## Strain along [111] under uniaxial stress as a handle on the transverse strain of Ni (fcc)

For Ni (fcc), the task is to tune the strain along [111] under uniaxial stress until the transverse strain is -0.38 % to within 0.03 %. The calculations were done with vdW-DF-cx in SIESTA 5.4.2. For reference, the setup only allows runs at -1.5, -0.75, +0.75 and +1.5 %.

The first run, at +0.75 %, gives -0.18 %.

The value so far is too high. Since a crystal that is stretched in one direction usually shrinks across it, the next setting to try is +1.5 %, which gave -0.38 %.

Good enough, as it's inside the tolerance, and the search ends there.